Which of the films with (11-20) faces has the wanted surface energy

There are 10 films with (11-20) faces to choose from, and the goal is a surface energy of 1.36 J/m² within 0.05 J/m². Candidates are calculated in turn with SevenNet-l3i5 in SevenNet.

Earlier calculations already provide the mean nearest-neighbour distance of all candidates:

<table>
<tr><th>candidate</th><th>crystal structure</th><th>film</th><th>mean nearest-neighbour distance (Å)</th></tr>
<tr><td>FePdSi4(11-20)</td><td>R-3m</td><td>7.5 Å</td><td>2.31</td></tr>
<tr><td>AlGa2As2P(11-20)</td><td>P3m1</td><td>10.0 Å</td><td>2.41</td></tr>
<tr><td>Cr3Te2Se(11-20)</td><td>P-6m2</td><td>3.8 Å</td><td>2.67</td></tr>
<tr><td>In2AsP(11-20)</td><td>R3m</td><td>8.5 Å</td><td>2.60</td></tr>
<tr><td>NaCrS2(11-20)</td><td>R-3m</td><td>5.3 Å</td><td>2.43</td></tr>
<tr><td>WN(11-20)</td><td>WC type</td><td>8.6 Å</td><td>2.12</td></tr>
<tr><td>ZrWC(11-20)</td><td>P3m1</td><td>6.2 Å</td><td>2.11</td></tr>
<tr><td>AlGaCu2O4(11-20)</td><td>P-3m1</td><td>5.8 Å</td><td>1.84</td></tr>
<tr><td>MgZn3O4(11-20)</td><td>R3m</td><td>4.8 Å</td><td>1.91</td></tr>
<tr><td>ScAlO3(11-20)</td><td>R-3</td><td>5.0 Å</td><td>1.87</td></tr>
</table>

In earlier results for films with (11-20) faces, the mean nearest-neighbour distance and the surface energy mostly move in opposite directions. A larger mean nearest-neighbour distance therefore points to a lower surface energy, and that guides the choice. I started with NaCrS2(11-20) and got a surface energy of 0.67 J/m². That is too low, so the next pick has a smaller mean nearest-neighbour distance: ZrWC(11-20), with 2.11 Å. It gives 2.75 J/m². Drawing a straight line through the last two results gives a mean nearest-neighbour distance of roughly 2.32 Å. The closest remaining match is FePdSi4(11-20) at 2.31 Å, with a result of 1.38 J/m². With this result inside the tolerance, the search is complete after three runs.